### Dependence of the density of ZrHf2TaSe8 (P2/m) on strain along [010] under uniaxial stress

The strain along [010] under uniaxial stress at which ZrHf2TaSe8 (P2/m) attains a density of 7.163 g/cm³, within 0.005 g/cm³, is sought through calculations with r2SCAN+D3(BJ) in VASP. Values exist only at -1, -0.5, 0, +0.5 and +1 %, with no intermediate settings.

The first run, at 0 %, gives 7.183 g/cm³. The value so far is too high. Since stretching a crystal usually lowers its density, the next run uses +1 %, which gives 7.140 g/cm³. A linear estimate places the target at about +0.47 %. The run at the nearest setting, +0.5 %, yields 7.162 g/cm³. As this lies within the tolerance, no further runs are needed. The search took three runs.